Below, 9 crystals that contain calcium are examined one at a time until one has a formation energy within 0.09 eV/atom of −2.70 eV/atom. Each formation energy is calculated with PBEsol in Quantum ESPRESSO. For each candidate, the volume per atom from earlier calculations is as follows.

```
candidate	structure	volume per atom (Å³)
Ca4PdO6	R-3c	12.47
Ca3SnS	Pm-3m	28.69
CaZnSi2O6	C2/c	11.09
CaLiAlHg	F-43m	19.53
Ca4Al6O13	I-43m	14.78
SrCaScTcO6	F-43m	12.35
CaYAsS	P4/mmm	23.12
BaCa2As2	Cmc2_1	30.15
CaNi4Si2Pb	P-6m2	15.47
```

The choice is guided by what earlier results show for crystals that contain calcium: where the volume per atom is larger, the formation energy is mostly higher as well. The search begins with CaNi4Si2Pb, and the result is −0.37 eV/atom. The result lies above the target, so the search moves to a smaller volume per atom. CaZnSi2O6, at 11.09 Å³, gives −2.71 eV/atom. This crystal is the one the search was for. It took two runs to find it.